The task: find, among 15 crystals that contain oxygen, one with a band gap of 1.221 eV, to within 0.200 eV. Each candidate is calculated separately with HSE06+D3(BJ) in VASP. Geometry: relaxed with r2SCAN before the calculations shown here.

Known in advance: the mean atomic mass of each candidate. Here it is:

```
candidate                  mean atomic mass (u)
SiGe3O8 (Cmmm)                               31
SiGe3O8 (Immm)                               31
Na2BiSbO6 (R3)                               47
Na4SeSO8 (F222)                              24
ZnCdO2 (Cm)                                  52
CdSnO3 (R32)                                 56
In2O (Pn-3m)                                 82
Li3PO4 (Pnma)                                14
SrSiO3 (cubic perovskite)                    33
Au2O (Pn-3m)                                137
ZnSnO3 (R32)                                 46
Zn3CdO4 (Pm)                                 47
SiGe3O8 (Pmm2)                               31
MgZn3O4 (Pm)                                 36
MgZnO2 (R-3m)                                30
```

Among crystals that contain oxygen, earlier results link mean atomic mass and band gap: those with a higher mean atomic mass mostly have a smaller band gap. This helps us pick. The search begins with Li3PO4, which gives 7.888 eV. Above the target. Next candidate: Au2O, with a higher mean atomic mass of 137 u. Result: 1.148 eV. So the search ends with this crystal, close enough to 1.221 eV.